Calculations with LAK in VASP 6.6.1 were run to find the pressure that brought the lattice parameter b of HfTi2SiO8 (Pmmm) to 6.447 Å within 0.004 Å. Runs were possible only at 0, 2.5, 5 and 7.5 GPa.

The starting point was 0 GPa. The result was 6.495 Å. The last result was too high. The next setting, 2.5 GPa, was chosen on the side indicated by the fact that pressure usually shortens the lattice parameters. It gave 6.472 Å. A straight-line estimate through the last two results gave roughly 5.2 GPa. Rounded to the nearest available setting, 5 GPa, this yielded 6.447 Å. That value lay within the tolerance, and the search was closed.